Finding the pressure that gives Sn4AsClF4 (Cm) a chosen lattice parameter c

To find the pressure at which Sn4AsClF4 (Cm) has a lattice parameter c of 5.61 Å within 0.01 Å, runs at several settings are calculated with rev-vdW-DF2 in VASP 6.6.1. Calculations are available only at 0, 1.5, 3, 4.5 and 6 GPa.

A first run at 0 GPa yields 5.80 Å. So far the value is too high. It is known that pressure usually shortens the lattice parameters, and this points to 3 GPa as the next setting. The calculation there gives 5.70 Å. On a straight line through the last two runs, the target falls at roughly 5.7 GPa. The next run is therefore at 6 GPa, which gives 5.62 Å. That is close enough to the target of 5.61 Å, and the search stops here.